For Cs2CdS2O6 (R-3m), the goal is a density of 5.22 g/cm³ within 0.03 g/cm³, and PBEsol calculations in VASP are used to find the pressure that achieves it. Runs were possible at 0, 1.5, 3 and 6 GPa and at no other settings, which limits the question to these points.

Starting at 0 GPa, the calculation returns 4.67 g/cm³. The value so far was too low. Because pressure raises the density, the next run used 1.5 GPa, which gave 4.86 g/cm³. A straight line through the last two runs reaches the target at about 4.3 GPa. The nearest available setting is 3 GPa, which gives 5.00 g/cm³. Drawing a straight line through the last two results places the target near 5.4 GPa. The run at 6 GPa, the nearest possible setting, gives 5.23 g/cm³. The value is therefore acceptable, and the search concludes after four runs in total.